# Search for a target effective hole mass among crystals of three elements

This section searches 13 crystals of three elements for an effective hole mass of 2.11 mₑ, with a tolerance of 0.09 mₑ. The effective hole mass of each candidate is computed in turn with VASP 6.6.1 at the r2SCAN level.

For each candidate, the minimum direct gap is already known from earlier calculations and is shown in the table.

| candidate | minimum direct gap (eV) |
|---|---|
| AlIn3As4 (Pm) | 0.611 |
| TiSiO4 (C2) | 4.147 |
| LiAsSe2 (R3m) | 1.421 |
| YTlSe2 (I4/mcm) | 1.863 |
| MgZn2N2 (P-3m1) | 0.715 |
| AlInS3 (R-3) | 2.260 |
| GaAl3As4 (Cc) | 1.791 |
| Si3GeO8 (C2) | 5.553 |
| Sr2SeS (P4/mmm) | 2.758 |
| ScAlO3 (cubic perovskite) | 2.680 |
| AlGa3S6 (R3) | 1.771 |
| Al3InO6 (Cm) | 4.261 |
| K2Sn2Se5 (C2/c) | 1.504 |

Among crystals of three elements, a larger minimum direct gap has mostly gone together with a larger effective hole mass in earlier results, and the choice was made accordingly.

The first candidate is MgZn2N2, with an effective hole mass of 0.28 mₑ. The value is under the target. Next is TiSiO4, whose minimum direct gap is larger, at 4.147 eV. The result is 2.15 mₑ. Since the result agrees with 2.11 mₑ, this crystal is the one that was looked for.